**The formation energy of crystals of space group P2/m and the choice of a suitable crystal**

Among 9 crystals of space group P2/m, one is sought whose formation energy equals −2.65 eV/atom within 0.10 eV/atom. The candidates are calculated one after the other with r2SCAN in the unnamed plane-wave code.

The candidates are listed below together with their known mean atomic mass.

```
candidate  mean atomic mass (u)
In2Ag9Sn                  109.9
Ni2Cu3Au3                 112.4
ZrNbMo2                    94.0
La4N3F3                    65.5
Sc4S3O3                    32.4
HfNbMo2                   115.8
InAg2Sn                   112.3
Nb2O5                      38.0
TiNbMo2                    83.2
```

Earlier results for crystals of space group P2/m show that those with a higher mean atomic mass mostly have a higher formation energy. This guides the choice of candidates.

Starting with Nb2O5, the calculated formation energy is −2.86 eV/atom. As the value falls short of the target, the next candidate should have a higher mean atomic mass. This is La4N3F3, at 65.5 u, which gives −2.62 eV/atom. The search is thus complete: this crystal meets the requirement within the tolerance.